**A search among crystals that contain copper for a crystal with a given maximum atomic spin moment**

Which of 12 crystals that contain copper has a maximum atomic spin moment of 1.598 μB, within 0.080 μB? We calculate the maximum atomic spin moment one candidate at a time with PBE in FLEUR.

The table below gives the density of states near the Fermi level of each candidate, taken from earlier calculations.

```
candidate  structure  DOS within 0.2 eV of the Fermi level (states/eV per atom)
Ni3Cu           Cmmm                                                        1.3
YFeCu           Imma                                                        1.2
CoCu2Ag         P2/m                                                        0.9
Co7Cu         P4/mmm                                                        1.1
CoCu2Ag         C2/m                                                        0.9
Co5Cu3         P-6m2                                                        0.8
AlCoNiCu       F-43m                                                        1.3
Fe2NiCu         P3m1                                                        0.8
NiCu2Pt         Pmm2                                                        1.0
CoCuAgIr        P3m1                                                        0.9
MnCuTe2        P-3m1                                                        0.5
NiCuRh          I4mm                                                        1.4
```

Among crystals that contain copper, a higher density of states near the Fermi level has mostly gone with a smaller maximum atomic spin moment in earlier results, which helped direct the search.

The first calculation, for Co5Cu3, yields 1.730 μB. This is too high, so a crystal with a higher density of states near the Fermi level comes next: CoCu2Ag (P2/m), whose density of states near the Fermi level is 0.9 states/eV per atom. It gives 1.613 μB. Since this result lies within the tolerance, the crystal is the one sought, and no further candidates were needed.